The target is a maximum zone-centre vibration frequency of 94.9 cm⁻¹ for LaPb3 (Cu3Au type), with a tolerance of 0.8 cm⁻¹. The share of Pb replaced by Bi is varied, and each setting is calculated with MACE-MPA-0 in MACE. Only the values 0, 33.3, 66.7 and 100 % can be sampled in the calculations.

A first run at 66.7 % yields 88.1 cm⁻¹. The value is too low. With one run, the direction is not yet known. A second run at 33.3 % gives 94.5 cm⁻¹. This value is close enough to the target. The search is complete after two runs.